To find the share of Cu replaced by Ag at which CdCu2GeTe4 (Fmm2) has a lattice parameter a of 8.8924 Å (within 0.0100 Å), I did a series of PBEsol runs with VASP 6.6.1. The set-up only allows runs at 0, 25, 50, 75 and 100 %, so I can't check any intermediate values.

At 25 %, the starting point, the result was 8.7525 Å. That is below the target. To see which way the value moves, a second run was needed, and at 0 % it gave 8.6688 Å. Going by a straight line through the two most recent runs, the target should lie near 67 %. I used the nearest available setting, 75 %, which gave 8.8864 Å. That falls within the tolerance, so no further runs were needed.